The question is which biaxial strain in the (110) plane gives TaNb2AlW4 (P4/mmm) a density of states near the Fermi level of 0.82 states/eV per atom, within a tolerance of 0.01 states/eV per atom. Each step is a calculation with r2SCAN, carried out in VASP. Because runs can only be performed at 0, +1.2, +2.4 and +3.6 %, the question comes down to choosing among these settings.

To begin with, a run at 0 % gives 0.78 states/eV per atom.

Since the opening run was already at an extreme setting and fell short, the search could only move in one direction from there. It turned next to +1.2 %, which yields 0.82 states/eV per atom. The result sits close enough to the target to count as a hit, and the search finishes after two runs.